## Finding the share of S replaced by Se that gives SnS2 (CdI2 type) a target lattice parameter a

At what share of S replaced by Se does SnS2 (CdI2 type) reach a lattice parameter a of 3.7832 Å, to within 0.0090 Å? To find out, we run PBE+D3(BJ) calculations in VASP at several settings. Only the following settings are available for runs: 0, 16.7, 66.7, 83.3 and 100 %.

To begin, we calculate at 16.7 %. The result is 3.6953 Å.
Since the result falls short and a single run shows no direction, we check 0 % as well. There the value is 3.6670 Å.
The last two results, joined by a straight line, point to about 69 %. Running at the nearest available setting, 66.7 %, gives 3.7819 Å.
The result falls within the tolerance, which completes the search.